This problem asks for the biaxial strain in its plane that brings the mean nearest-neighbour distance of GeSb2Se4 (single layer) to 2.7706 Å, within 0.0020 Å. Each run is a rev-vdW-DF2 calculation in Quantum ESPRESSO. Calculations can be carried out only at the following settings: -2, -1, 0, +1 and +2 %.

The search begins at 0 %, where the result is 2.7847 Å. The result so far is too high, and since stretching a crystal usually moves its atoms apart, the setting -2 % is the appropriate next step. It gives 2.7657 Å. The runs at -2 % and 0 % lie on either side of the target. The next run, at -1 %, gives 2.7749 Å. Since -2 % and -1 % are adjacent settings whose results enclose the target of 2.7706 Å, and neither lies within the tolerance, no suitable setting exists. The best available is -1 %, giving 2.7749 Å. A linear estimate between the two results puts the target at about -1.5 %.